Setting the density of TaNb2N3 (Immm) through the pressure

At which pressure does the density of TaNb2N3 (Immm) come to 10.541 g/cm³, within 0.010 g/cm³? I answered this with calculations using PBE in Quantum ESPRESSO. Only 0, 2, 4 and 6 GPa can be used as settings.

At 0 GPa, the first calculation yields 10.473 g/cm³. I found the value to be too low. As pressure raises the density, the next setting to try was 4 GPa, and it gave 10.604 g/cm³. Drawing a straight line through the two most recent results puts the target at roughly 2.1 GPa. The nearest setting I can use is 2 GPa. It gives 10.540 g/cm³. That is close enough to the target of 10.541 g/cm³, and no further runs were needed.